The target is a lattice parameter a of 9.5247 Å ± 0.0010 Å for Al4AsP3 (Pm). The share of Al replaced by Ge is varied, and each setting is evaluated with PET-OMat-S+D3(BJ) in UPET 0.3.1. Runs can be carried out at 0, 4.17, 6.25 and 12.5 % and at no other settings.

Starting at 12.5 % gave 9.4945 Å. A value that was too low was obtained with the first run, which used an extreme setting. Settings on one side only are left to be tried. 6.25 % was run next and yielded 9.5214 Å. Since the target was approached but not reached, the setting was taken further to 4.17 %, where 9.5248 Å was obtained. With this result inside the tolerance, the search was concluded after three runs. An exact value of 9.5247 Å would be expected at approximately 4.23 %, by interpolation between the runs.

A complete list of the runs, in the order in which they were performed, is given in the table below.

\begin{tabular}{lr}
\hline
share replaced (\%) & a (Å) \\
\hline
12.5 & 9.4945 \\
6.25 & 9.5214 \\
4.17 & 9.5248 \\
\hline
\end{tabular}